Biaxial strain in the (0001) plane required for a chosen maximum zone-centre phonon frequency without LO shift in GaAlAs2 (P3m1)

The aim is to find the biaxial strain in the (0001) plane at which GaAlAs2 (P3m1) has a maximum zone-centre phonon frequency without LO shift of 368 cm⁻¹ to within 1 cm⁻¹, using PBEsol in GPAW 26.7.0. We can carry out calculations at -2, -1, 0, +1 and +2 %, and at no other settings.

The first run, at 0 %, gives 354 cm⁻¹. This falls short of the target. To find the direction, a second run at +2 % was needed, and it gives 346 cm⁻¹. That step went the wrong way, so we tried -1 %, on the other side, which gives 361 cm⁻¹. The last two points, joined by a straight line, meet the target at about -2.4 %. We used -2 %, the nearest setting, which gives 368 cm⁻¹. This is close enough to 368 cm⁻¹, and the search ends after four runs.